Target: density of Mg (hcp) equal to 1.87 g/cm³, within 0.02 g/cm³. The pressure needed is found from PBEsol calculations in the unnamed code. Calculations can be carried out at -2, -1, 0, 0.9, 2.1, 4.5, 9, 15, 22.5 and 30 GPa and at no other settings.

At 0 GPa, 1.79 g/cm³ is obtained. Result so far: too low. It is known that pressure raises the density. Accordingly, 15 GPa was run next and gave 2.30 g/cm³.

The last two runs, joined by a straight line, put the target near 2.35 GPa. At 2.1 GPa, the nearest available setting, 1.88 g/cm³ is obtained. This is within the tolerance, and the search ends.

All runs are collected below in the order performed.

```
pressure (GPa)  density (g/cm³)
0                          1.79
15                         2.30
2.1                        1.88
```